Finding a crystal with a target longitudinal speed of sound among crystals that contain tellurium

The aim is to find, among 10 crystals that contain tellurium, a crystal whose longitudinal speed of sound is 3.214 km/s to within 0.040 km/s. The longitudinal speed of sound was computed with PET-OMat-S in UPET 0.3.1, one candidate at a time.

For each candidate, the mean nearest-neighbour distance is already known from earlier calculations, as listed below.

```
candidate     structure  mean nearest-neighbour distance (Å)
ZnCd4Te2Se2S         Cm                               2.6085
Pb4Te2SeS          C2/m                               3.1119
Na6SbPTe8          Amm2                               2.8691
Na2BiSbTe4         C2/m                               3.1597
Li4SiGeTe6           Cm                               2.6180
FeRuTe2Se2         P2/m                               2.4672
Ir3Te5Se             Cm                               2.6205
LiYTe2             R-3m                               3.0563
Mg4Hg2Te4SeS         C2                               2.6906
Hg5TeSe3S          Imm2                               2.7070
```

Among crystals that contain tellurium, a larger mean nearest-neighbour distance mostly goes with a lower longitudinal speed of sound, according to earlier results. This guides which candidate to try next. The first candidate is Na6SbPTe8, whose longitudinal speed of sound comes out as 2.369 km/s. Too low a value calls for a smaller mean nearest-neighbour distance. The next candidate is FeRuTe2Se2, at 2.4672 Å, and it gives 4.988 km/s. A linear estimate from the last two results places the target near a mean nearest-neighbour distance of 2.7394 Å. The closest remaining candidate is Hg5TeSe3S, at 2.7070 Å, which gives 2.811 km/s. The linear estimate based on the last two results is a mean nearest-neighbour distance of about 2.6626 Å. We therefore calculated Mg4Hg2Te4SeS, whose mean nearest-neighbour distance of 2.6906 Å is the closest among those left, and obtained 3.394 km/s. We ended the search at this point. Both the values obtained so far and the rule used to pick candidates indicate that the wanted crystal should have a mean nearest-neighbour distance between 2.6906 Å and 2.7070 Å. No candidate left untried lies in this window. The nearest value came from Mg4Hg2Te4SeS (3.394 km/s).